### The lattice parameter a of crystals with the rock-salt structure: selection of a crystal with the wanted value

Which of 16 crystals with the rock-salt structure has a lattice parameter a of 5.6632 Å, within 0.0800 Å? Candidates are calculated one after another with PET-MAD-S 1.6 in UPET. The mean atomic mass, already known for each candidate, is listed below.

| candidate | mean atomic mass (u) |
|---|---|
| GeSn | 95.7 |
| YSb | 105.3 |
| BAs | 42.9 |
| SrS | 59.8 |
| SrTe | 107.6 |
| SrSe | 83.3 |
| LuTe | 151.3 |
| HgS | 116.3 |
| LaTe | 133.3 |
| MoC | 54.0 |
| TiN | 30.9 |
| LaN | 76.5 |
| AgCl | 71.7 |
| CsF | 76.0 |
| HfC | 95.3 |
| ScBi | 127.0 |

Among crystals with the rock-salt structure, a higher mean atomic mass has mostly been found together with a larger lattice parameter a in earlier calculations, and the search is guided accordingly. LaTe is calculated first, giving 6.4504 Å. Too high. A lower mean atomic mass is chosen next, that of GeSn (95.7 u), which yields 5.7636 Å. A straight line through the last two results puts the target at a mean atomic mass of about 90.2 u. HfC comes nearest among those left (95.3 u) and gives 4.6415 Å. The search was ended without a match. From the results obtained and the rule applied in the search, the wanted crystal is expected to have a mean atomic mass between 95.3 u and 95.7 u, but none of the untried candidates falls in this range. The closest value was found for GeSn, at 5.7636 Å.